# Search over thickness of a film with (100) faces for a chosen electron affinity of RbCuTe (P4/nmm)

This section looks for the thickness of a film with (100) faces that gives RbCuTe (P4/nmm) an electron affinity of 1.90 eV, within 0.02 eV. All runs use PBEsol in VASP. These calculations start from structures relaxed with PBE. Calculations are available only at 4.7, 7.1, 9.4 and 11.8 Å.

The starting point is 11.8 Å. There the value is 2.31 eV. The first run used an extreme setting. Its value was too high. Only settings on one side remain. The next run uses 7.1 Å. It gives 2.15 eV. The direction is right, the step too short. The next setting is 4.7 Å. It yields 1.89 eV. This meets the target. At 4.7 Å the value is 1.89 eV. The search took three runs.